Setting the pressure so that GaInO3 (C2/m) has the required minimum direct gap

We seek the pressure at which GaInO3 (C2/m) has a minimum direct gap of 3.70 eV (tolerance 0.02 eV). The minimum direct gap is calculated with mBJ, using VASP. Before these calculations, the structures were relaxed with r2SCAN. Only 0, 4, 8 and 16 GPa may be used as settings for the runs.

A first calculation at 16 GPa yields 3.97 eV. The first run, at the outermost setting, gave a value that is too high. With that, the search can only move in one direction. Next comes 4 GPa, with a result of 3.69 eV. That lies within the tolerance, and the search is complete after two runs. Exactly 3.70 eV corresponds, by interpolation, to about 4.43 GPa.